For LaInAg2 (Heusler) I look for the share of In replaced by Mg at which the density comes to 7.86 g/cm³, within 0.09 g/cm³, using r2SCAN calculations in the unnamed plane-wave code. For this question I work with the settings 0, 25, 50, 75 and 100 % only, because those are the ones at which a run can be done.

My first calculation is at 100 %. It gives 6.65 g/cm³. Since the first run sat at the edge of the range and fell short, I can only move in one direction. I take 75 % and obtain 7.06 g/cm³.

If the value changed linearly, the target would be reached at about 26 %. The closest available setting is 25 %. It gives 7.92 g/cm³. That meets the target 7.86 g/cm³ within the tolerance, and I stop.